The electron affinity of 10 sheets that contain hydrogen is calculated one candidate after another with PBEsol in Quantum ESPRESSO 7.5, until one is within 0.1 eV of 3.5 eV.

For each candidate, the band gap is already known from earlier calculations and is shown in the table.

```
candidate   band gap (eV)
AlHO2                4.30
ZnH2O2               2.23
MgAl2H8              4.47
SnPHO3               4.06
Na2SnH6Se6           1.93
Na2SnH6S6            2.69
Y2MgH8               2.67
SnPHSe3              1.40
Na2SnH6O6            3.99
SnPHS3               2.07
```

For sheets that contain hydrogen, earlier results indicate that the electron affinity is mostly smaller when the band gap is larger. This rule guided the next choice.

The first calculation is for SnPHSe3 and gives 3.9 eV. The result is too high, so a crystal with a larger band gap is chosen next: Na2SnH6Se6, with 1.93 eV. It gives 3.5 eV. This crystal is therefore the one that was looked for.